The aim is to find the strain along [001] under uniaxial stress at which the volume per atom of Ti4Si7Ge (C2) reaches 14.25 Å³, within 0.02 Å³. Calculations with PET-OMAD-S in UPET 0.3.1 are used to answer this. Runs can be performed at -3, -1.5, 0, +1.5 and +3 %, and at no settings in between.

The search begins at 0 %, with a result of 14.00 Å³. At this point the result is too low. It is known that stretching a crystal usually gives it more volume. This points the search toward +1.5 %, where the value is 14.13 Å³.

From the last two runs, a linear estimate puts the target at about +2.9 %. The closest setting available is +3 %, and there the result is 14.25 Å³. This is within the tolerance of the target, so the search ends here.